How to screen crystals that contain tellurium for a target longitudinal speed of sound

Here we look for a crystal with a longitudinal speed of sound of 5.97 km/s, within 0.08 km/s, among 9 crystals that contain tellurium. One candidate at a time is calculated with PET-OMat-S using UPET.

We already know the mean atomic mass of all candidates. It is listed below.

| candidate | structure | mean atomic mass (u) |
|---|---|---|
| GaAgTe2 | I-42d | 108.2 |
| Cd3HgTeSeS2 | Amm2 | 101.1 |
| Sc2Zr4GaTe2 | Amm2 | 86.6 |
| B2TeS2 | I4_1md | 42.7 |
| MgZn2Hg3Te6 | P3m1 | 126.9 |
| Mg5TeSe3S | Imm2 | 51.8 |
| NiPtTe2 | P-3m1 | 127.2 |
| SnPb3Te4 | Cmmm | 156.3 |
| Be3Cd3TeS5 | P3m1 | 54.3 |

What do earlier results for crystals that contain tellurium tell us? Mostly, a higher mean atomic mass goes together with a lower longitudinal speed of sound, and we will let this guide the choice.

The first candidate is SnPb3Te4, and its longitudinal speed of sound comes out as 2.89 km/s. That falls short, so the next candidate is B2TeS2, with a lower mean atomic mass of 42.7 u. Its result is 5.97 km/s. That value is close enough to the target of 5.97 km/s, and this crystal is the one the search was after. It took two runs.